Searching crystals of three elements for a given phonon-limited hole mobility at 300 K

Problem: find a crystal among 11 crystals of three elements with a phonon-limited hole mobility at 300 K of 321.5 cm²/(V s), within 10.0 cm²/(V s). Method: calculate the phonon-limited hole mobility at 300 K with r2SCAN in VASP, candidate by candidate. The mobility also draws on other calculations: HSE06 bands from VASP, and GGA electron–phonon couplings from Quantum ESPRESSO. We begin from earlier calculations, which give the following band gap for the candidates.

```json
[
  {"candidate": "B2TeC", "structure": "I-42d", "band gap (eV)": 0.4},
  {"candidate": "BeSiN2", "structure": "I-42d", "band gap (eV)": 4.2},
  {"candidate": "Ca2TeSe", "structure": "R-3m", "band gap (eV)": 2.0},
  {"candidate": "Sr2AuAs", "structure": "Heusler", "band gap (eV)": 0.7},
  {"candidate": "Sc2TeS2", "structure": "Immm", "band gap (eV)": 1.1},
  {"candidate": "NbRuBi", "structure": "half-Heusler", "band gap (eV)": 0.6},
  {"candidate": "NbRhSi", "structure": "half-Heusler", "band gap (eV)": 0.7},
  {"candidate": "ZrRhAs", "structure": "half-Heusler", "band gap (eV)": 1.5},
  {"candidate": "MgZnS2", "structure": "R3m", "band gap (eV)": 3.0},
  {"candidate": "HfGaAu", "structure": "half-Heusler", "band gap (eV)": 0.7},
  {"candidate": "Ga4AsP3", "structure": "P-43m", "band gap (eV)": 1.6}
]
```

Among crystals of three elements, a larger band gap mostly goes with a lower phonon-limited hole mobility at 300 K, according to earlier results. We use this to choose the next candidate.

The search starts with Ca2TeSe, which gives 62.8 cm²/(V s).

Since the value is too low, we choose B2TeC, whose band gap is smaller, at 0.4 eV. Its result is 606.8 cm²/(V s).

From a straight line through the two latest results, we expect the target near a band gap of 1.2 eV. The nearest remaining candidate is Sc2TeS2, with 1.1 eV, which gives 148.2 cm²/(V s).

To bring the value up, we pick a crystal whose band gap is smaller: Sr2AuAs, at 0.7 eV. The result is 321.2 cm²/(V s).

The search is therefore complete after four runs, and this crystal is the answer.